The question considered here is which of 11 films with (11-20) faces that contain selenium has an electron affinity of 3.57 eV, within 0.05 eV. The electron affinity is calculated for one candidate at a time with r2SCAN in the unnamed code. Structural relaxation preceded these calculations and was carried out with PBEsol.

For each of the candidates, the band gap is already known from previous calculations and is shown below.

| candidate | crystal structure | film | band gap (eV) |
|---|---|---|---|
| MgZn4Se4S(11-20) | R3m | 8.0 Å | 2.708 |
| InCuSe2(11-20) | R3m | 6.1 Å | 0.421 |
| MgCdSeS(11-20) | P3m1 | 8.3 Å | 2.863 |
| Hg5Te2Se2S(11-20) | R3m | 8.8 Å | 0.866 |
| Mn2TeSe(11-20) | R3m | 8.5 Å | 0.383 |
| Pb3TeSeS(11-20) | P3m1 | 4.3 Å | 1.823 |
| ZnHg4Te4Se(11-20) | R3m | 6.7 Å | 1.135 |
| ZnHgTeSe(11-20) | R3m | 4.3 Å | 1.915 |
| Pb5TeSeS3(11-20) | R3m | 8.6 Å | 1.447 |
| Zn4Se3S(11-20) | R3m | 3.9 Å | 3.022 |
| ZnHgSeS(11-20) | R3m | 4.1 Å | 2.057 |

The selection is guided by a trend found earlier for films with (11-20) faces that contain selenium: those with a larger band gap tend to have a smaller electron affinity. Hg5Te2Se2S(11-20) is calculated first and gives 4.46 eV. As the result exceeds the target, the next candidate should have a larger band gap. MgZn4Se4S(11-20), with 2.708 eV, gives 3.41 eV. Being too low, this result points to a crystal with a smaller band gap. The choice falls on ZnHgSeS(11-20) (2.057 eV), which yields 3.84 eV. The search ends without a match. From the results so far and the rule that guided the search, the wanted crystal should have a band gap between 2.057 eV and 2.708 eV. None of the untried candidates falls in that range. The closest result was that of MgZn4Se4S(11-20), at 3.41 eV.